Using Vashishta in LAMMPS, we search for the strain along [111] under uniaxial stress at which the mean nearest-neighbour distance of InP (zinc blende) equals 2.5271 Å to within 0.0020 Å. The only settings at which we can run the calculation are -2, -1, 0, +1 and +2 %.

The search opens with a run at 0 %, which gives 2.5411 Å. We know that stretching a crystal usually moves its atoms apart. With the current value too high, this points us toward −1 %, and the run there gives 2.5316 Å.

We are moving in the right direction but have not gone far enough. Continuing to −2 %, we obtain 2.5231 Å. The target of 2.5271 Å falls between the results for −2 % and −1 %, two adjacent settings, and neither is close enough to count. We therefore report the closer one, −2 %, with 2.5231 Å, and note that a linear estimate puts the target at about −1.5 %.